The target was a volume per atom of 13.03 Å³ for YScN2 (C2/m), with a tolerance of 0.04 Å³, and the setting to find was the biaxial strain in the (001) plane. All runs used PET-MAD-S 1.6+D3(BJ) in UPET 0.3.1. Only the settings 0, +1, +2 and +3 % were available for runs, so I could not check anything in between.

My first run was at 0 %. It gave 12.91 Å³. The result so far was too low, and stretching a crystal usually gives it more volume. That pointed to +1 % as the next setting, which gave 13.11 Å³. Neither 0 % nor +1 % gave a result within the tolerance, although these two neighbouring settings straddled 13.03 Å³. Interpolating linearly between them gave about +0.6 %. Of the two, +1 % came closest with 13.11 Å³.